Biaxial strain in the (11-20) plane needed to reach a target density in WMo6C7 (P-6m2)

For WMo6C7 (P-6m2), the question is which biaxial strain in the (11-20) plane gives a density of 9.831 g/cm³, within 0.020 g/cm³. Calculations with r2SCAN, run in VASP 6.6.1, are used to answer it. The data set covers the settings -1.6, -0.8, 0, +0.8 and +1.6 % and no others.

The search starts at 0 %, and the value there is 9.630 g/cm³. Because stretching a crystal usually lowers its density, a result that is too low tells us which side to search on. The next run uses -0.8 % and gives 9.736 g/cm³. Drawing a straight line through the last two points gives about -1.52 % for the target. The nearest setting we can use is -1.6 %. It gives 9.844 g/cm³. This is close enough to 9.831 g/cm³ to stop, after three runs in total.